Which share of O replaced by S gives TiO2 (rutile) a mean nearest-neighbour distance of 2.11 Å, to within 0.02 Å? PBEsol runs in VASP settle this. Only the settings 0, 25, 50, 75 and 100 % are available for runs.

The search starts at 25 %, which gives 2.02 Å. This is too low, and one run does not show which way to go. A second run at 50 % gives 2.10 Å. This matches the target of 2.11 Å within the tolerance, so the search ends after two runs.